This search covers 14 crystals that contain oxygen, and the aim is a density of 7.440 g/cm³ within 0.200 g/cm³. Candidates are calculated one by one with PBE in GPAW 26.7.0. The following table gives the mean atomic mass of each candidate, which is already known.

```
candidate                  mean atomic mass (u)
SrCaTi2O6 (Cmcm)                           31.9
ZrTiO4 (P2_1)                              33.8
NaLaIrO4 (I4mm)                            59.7
ZrHf2Pb3O9 (Cmm2)                          80.9
Co7AgO8 (R-3m)                             40.5
K2O (antifluorite)                         31.4
Li8PbO6 (R-3)                              23.9
Sr2ScTaO6 (Pmm2)                           49.7
W4BO (I-4m2)                              127.0
BaAl2SnO6 (R3)                             40.6
Sr2ZrNbO6 (C2/m)                           45.5
SrRuO3 (cubic perovskite)                  47.3
SrCaCo2O4 (P4/mmm)                         38.7
HfWO5 (Pm)                                 63.2
```

Among crystals that contain oxygen, a higher mean atomic mass has mostly gone with a higher density in earlier results. The choice of candidates follows this trend.

The first candidate is K2O, with a density of 2.301 g/cm³. Too low. Next comes ZrHf2Pb3O9, whose mean atomic mass is higher, at 80.9 u, and its result is 9.116 g/cm³. The last two results, joined by a straight line, point to a mean atomic mass near 68.7 u. Next is HfWO5, whose mean atomic mass of 63.2 u is closest, and it gives 7.475 g/cm³. With this result, the crystal sought has been found.